# The band gap of SnS2 (I-42d) as a function of thickness of a film with (110) faces

The question for SnS2 (I-42d) is at which thickness of a film with (110) faces its band gap reaches 2.735 eV, within 0.006 eV. We answer it with HSE06@PBE calculations in GPAW. These calculations start from structures relaxed with r2SCAN, not with the method used for the properties themselves. Runs exist for 7.8, 9.7, 11.7 and 13.6 Å and for no other settings, so the question has to be answered on this grid.

At 9.7 Å, the starting point, the result is 2.674 eV.

The result is too low, but from one point we cannot yet see the direction. A second run at 7.8 Å gives 2.733 eV. Since this lies within the tolerance, no further runs are needed. In total the search took two runs.